# Search over share of Rb replaced by Ag for a wanted mean nearest-neighbour distance of RbBr (rock salt)

Which share of Rb replaced by Ag gives RbBr (rock salt) a mean nearest-neighbour distance of 3.1215 Å within 0.0300 Å? Runs with PET-OMAD-S in UPET answer this. Runs are possible only at 0, 25, 50, 75 and 100 %.

At 100 % the value is 2.8380 Å.

The first run used the extreme setting, and its value was too low, so only settings on one side remain. Next is 75 %, giving 2.9889 Å.

By a straight line through the last two runs, the target lies at about 53 %. Run at 50 %, the nearest available: 3.1154 Å.

That matches 3.1215 Å within tolerance, and the search stops here, after three runs.

The runs described above, in order:

| share replaced (%) | mean nearest-neighbour distance (Å) |
|---|---|
| 100 | 2.8380 |
| 75 | 2.9889 |
| 50 | 3.1154 |